We search 11 films that contain zinc for a band gap of 2.513 eV within 0.080 eV, running PBEsol in VASP for one candidate after another. Previous calculations provide the mean nearest-neighbour distance of every candidate, as listed below.

```
candidate            crystal structure                     film  mean nearest-neighbour distance (Å)
Sr5Zn2Si5Ge3(11-20)                  –  11 Å, Zn at the surface                               2.6757
Zn2TeSe(11-20)                     R3m                    6.2 Å                               2.4474
Zn2Al3(010)                       Immm                   14.2 Å                               2.7497
Ca2MgZnPd(100)                    Imm2                    6.5 Å                               2.7354
ZnIr2B2(101)                    I4/mmm                   11.5 Å                               2.1914
Mg3ZnCd2Te6(010)                    Cm                   13.6 Å                               2.7092
ZnCd3Se2S2(11-20)                  R3m                    6.2 Å                               2.4498
Mg2ZnHg2Te5(010)                    Cm                    6.8 Å                               2.6972
Mg4ZnO5(110)                      I4/m                   14.2 Å                               2.0420
CdZnS2(11-20)                     P3m1                    9.8 Å                               2.3609
K2Na3Zn5Sb5(100)                     –   11 Å, K at the surface                               2.8526
```

Previous results for films that contain zinc show mean nearest-neighbour distance and band gap moving in opposite directions in most cases, with a larger mean nearest-neighbour distance usually paired with a smaller band gap. This guides the selection. For Mg3ZnCd2Te6(010), the first candidate, the calculated band gap is 1.766 eV. The value falls short. ZnCd3Se2S2(11-20), with a smaller mean nearest-neighbour distance of 2.4498 Å, is tried next and gives 1.726 eV. The result for ZnCd3Se2S2(11-20) moved away from the target, against the rule of thumb, so the mean nearest-neighbour distance is not all that counts. Since the value is too low, we choose ZnIr2B2(101), whose mean nearest-neighbour distance is smaller at 2.1914 Å. The result is 0.000 eV. For ZnIr2B2(101), the result moved the wrong way. The mean nearest-neighbour distance is evidently not the only factor. Since the value is too low, we choose Mg4ZnO5(110), whose mean nearest-neighbour distance is smaller at 2.0420 Å. The result is 2.478 eV. This is the crystal the search was looking for.